### Finding the biaxial strain in the (100) plane at which Ga (Cmce) reaches a target density

Target: a density of 5.901 g/cm³ (tolerance 0.009 g/cm³) for Ga (Cmce), to be reached by adjusting the biaxial strain in the (100) plane. Method PBEsol, code SIESTA. The choice of setting is restricted to 0, +1.2, +2.4 and +3.6 %.

A first calculation at 0 % yields 5.957 g/cm³.

Stretching a crystal usually lowers its density. With the value too high, +1.2 % is the next setting, and it yields 5.895 g/cm³.

This is within the tolerance, and the search ends after two runs.